The following question is considered: which of 15 crystals of two elements has a minimum direct gap of 6.13 eV, within 0.20 eV? The minimum direct gap is obtained with PBE in SIESTA 5.4.2, one candidate after another. Relaxation of the crystal structures had been carried out with LDA before the present calculations were made.

Values of the mean atomic mass, known beforehand for every candidate, are collected in the following table.

| candidate | mean atomic mass (u) |
|---|---|
| K3P (P6_3/mmc) | 37 |
| SiO2 (I-4) | 20 |
| ZrO2 (P2_1/c) | 41 |
| RuSi (P2_13) | 65 |
| K3As (P6_3/mmc) | 48 |
| SiO2 (P4_12_12) | 20 |
| Nb2O5 (I4/mmm) | 38 |
| SiC (zinc blende) | 20 |
| InP (wurtzite) | 73 |
| Ga2O3 (C2/m) | 37 |
| ZnTe (zinc blende) | 96 |
| Ta2O5 (Pmm2) | 63 |
| K3Bi (P6_3/mmc) | 82 |
| K3Sb (P6_3/mmc) | 60 |
| Li3Sb (P6_3/mmc) | 36 |

Among crystals of two elements, earlier results indicate that the minimum direct gap is mostly smaller where the mean atomic mass is higher. The candidates are selected with this in mind.

For the first candidate, InP, the calculation gives 1.00 eV. A crystal with a lower mean atomic mass is needed because the last value is too low. The choice falls on SiO2 (I-4) (mean atomic mass 20 u), which gives 6.23 eV. The target of 6.13 eV is met within the tolerance, and the search among the crystals ends here.